Using PBEsol+DMFT in w2dynamics 1.1.5 on the bands of Quantum ESPRESSO 7.5, candidates from 12 crystals that contain iron are calculated one after another to find a maximum instantaneous d-shell moment of 2.621 μB, within 0.050 μB. All calculations start from structures previously relaxed with PBEsol. The DMFT results are for the paramagnetic state at 600 K. Each candidate's maximum lasting d-shell moment, known from earlier calculations, appears in the following table.

```
candidate    structure  max. lasting moment of a d shell (μB)
FeCo2Ni           P2/m                                  1.980
Fe2NiPd5        I4/mmm                                  2.941
AlFe2Sn        Heusler                                  0.364
Fe3Co2          I4/mmm                                  2.270
Al2Fe5            R-3m                                  2.199
Fe3Ge         P6_3/mmc                                  1.325
Mn3Fe3Ge2         Pmmn                                  2.522
FeNi3       Cu3Au type                                  2.514
FeAg2GeSe4      Pmn2_1                                  3.797
Fe4SeS5             C2                                  0.247
ZrFePb            Ima2                                  0.469
Fe2CoPt         I4/mmm                                  2.107
```

In earlier results for crystals that contain iron, the maximum instantaneous d-shell moment is mostly larger where the maximum lasting d-shell moment is larger. This is used to choose the next candidate. For FeAg2GeSe4, the first candidate, the maximum instantaneous d-shell moment comes out as 3.854 μB. This is too high, so a crystal with a smaller maximum lasting d-shell moment is next: FeCo2Ni, with 1.980 μB. It gives 2.450 μB. Drawing a straight line through the two latest results gives a maximum lasting d-shell moment of about 2.201 μB. Among the remaining crystals, Al2Fe5 (2.199 μB) is nearest, with a result of 2.533 μB. Linear estimation from the last two results suggests a maximum lasting d-shell moment of about 2.431 μB. With 2.514 μB, FeNi3 is the nearest candidate left. It yields 2.740 μB. The last two results, joined by a straight line, point to a maximum lasting d-shell moment near 2.333 μB. Next is Fe3Co2, whose maximum lasting d-shell moment of 2.270 μB is closest, and it gives 2.590 μB. This crystal is the one the search was looking for, found after five runs.